To identify which of 11 crystals of space group Pmn2_1 has a minimum direct gap of 0.4 eV within 0.1 eV, we compute the minimum direct gap of individual candidates sequentially with r2SCAN+rVV10 in VASP.

For each candidate, the volume per atom has been determined in earlier calculations. These values are collected below.

| candidate | volume per atom (Å³) |
|---|---|
| GeSnO2 | 17.526 |
| GeSnSe2 | 25.319 |
| GeSnS2 | 22.622 |
| InHO2 | 9.948 |
| GeSnTe2 | 30.290 |
| ZrI2 | 32.323 |
| Sn2SeS | 25.966 |
| CdSnO2 | 15.449 |
| HfSnO4 | 12.207 |
| PbO | 18.698 |
| Ga2SbAs | 25.429 |

The choice of the next candidate is informed by earlier results for crystals of space group Pmn2_1, in which the minimum direct gap tends to be smaller where the volume per atom is larger.

The first candidate is GeSnO2, with a calculated minimum direct gap of 2.3 eV.

This result is too high, so a crystal with a larger volume per atom is chosen next: ZrI2, with a volume per atom of 32.323 Å³. It gives 0.4 eV.

Its result meets the target of 0.4 eV, so this is the crystal that was looked for.